Among 11 crystals of space group P1, which one has a formation energy equal to -3.097 eV/atom, to within 0.080 eV/atom? We answer this by calculating the formation energy of candidates in turn, using r2SCAN in the unnamed code. Earlier calculations have provided the volume per atom for every candidate. These are collected in the following table.

```
candidate       volume per atom (Å³)
ScGa11Ge6O30                   11.15
TiTaNbCN2                      11.33
Zn2HgSe3                       22.54
Mg2ZnCd2HgTe6                  33.60
AlGa10InAs2P10                 21.30
Ga2CuAgTe2SeS                  25.11
KNaLi6Pb2O8                    11.94
YAl6InO12                      10.77
InAgTeSe                       25.05
Co6PtRh4Ir                     12.76
TiSiGeSnO8                     18.30
```

For crystals of space group P1, earlier results indicate that the formation energy is mostly higher where the volume per atom is larger. We let this steer the search.

1. Take KNaLi6Pb2O8 first. Its calculated formation energy is -1.668 eV/atom.
2. Since the value is too high, we choose YAl6InO12, with a smaller volume per atom of 10.77 Å³, and obtain -3.091 eV/atom.

This is the crystal we were looking for, so the search ends here.